## Finding the biaxial strain in the (001) plane that gives LaScO3 (Pnma) a chosen in-plane stress

This search looks for the biaxial strain in the (001) plane that gives LaScO3 (Pnma) an in-plane stress of 4.6 GPa ± 0.5 GPa. The runs are made with PET-OMat-S in UPET. Results can be obtained at -2, -1, +1 and +2 % only.

The first run, at -1 %, gives -2.6 GPa. So far the value is too low. It is known that more stretching needs more tensile stress. This points to +1 % as the next setting. The result is 2.5 GPa. Joined by a straight line, the last two runs reach the target at about +1.8 %. So the next run is at +2 %, the nearest setting available. It gives 4.5 GPa. This meets the target of 4.6 GPa. The search took three runs.